# Adjusting biaxial strain in the (100) plane to reach a target density in KNbO3 (Amm2)

Target: a density of 4.73 g/cm³ for KNbO3 (Amm2), within 0.01 g/cm³. Setting varied: biaxial strain in the (100) plane. Method: PBEsol in VASP. Keep in mind that the calculations are available at -1, 0, +1 and +2 % and at no other settings.

At +2 %, the result is 4.52 g/cm³. At this point the result is too low. It is known that stretching a crystal usually lowers its density. Following that, the next run uses 0 %, and the value there is 4.66 g/cm³.

A linear estimate from the last two runs puts the target near −1.0 %. We run at −1 %, the closest available setting, and get 4.73 g/cm³. That result is close enough to the target, and the search ends.